### Target mean nearest-neighbour distance of HfN (rock salt): search over the pressure

The aim is to find the pressure at which the mean nearest-neighbour distance of HfN (rock salt) reaches 2.2411 Å within 0.0020 Å. Each run uses PET-OMAD-S in UPET. Only the settings 0, 3, 6 and 12 GPa are available for calculation.

A first calculation at 0 GPa gives 2.2485 Å.

The search has so far given a value that is too high. We used the fact that pressure usually brings the atoms closer together to choose the next setting. That setting is 3 GPa. The result is 2.2400 Å.

This is within the tolerance. The search is complete.